We want the strain along [010] under uniaxial stress at which GaInN2 (Pmc2_1) has a density of 6.682 g/cm³, with a tolerance of 0.004 g/cm³. Each run is a PBEsol calculation in VASP 6.6.1. Runs can be done at -1.5, -0.75, 0, +0.75 and +1.5 %, and at no other setting.

The first run, at 0 %, gives 6.638 g/cm³.

The next run uses −1.5 % and gives 6.680 g/cm³. This choice follows from two facts: the value so far is too low, and stretching a crystal usually lowers its density. The result meets the target of 6.682 g/cm³ within the tolerance. The search stops here.